The target is a minimum direct gap of 4.651 eV for MgSiO3 (C2/m), within 0.040 eV. The setting to vary is the biaxial strain in the (100) plane. Each run uses PBEsol in GPAW. All structures had been relaxed with LDA first. That is a different method from the one used here. We can run the calculation at -3, -1.5, 0, +1.5 and +3 % only.

Start at 0 %. The result is 5.050 eV. Too high, and one run gives no direction. A second run follows at +3 %. It gives 4.641 eV. This meets the target 4.651 eV. No further runs are needed.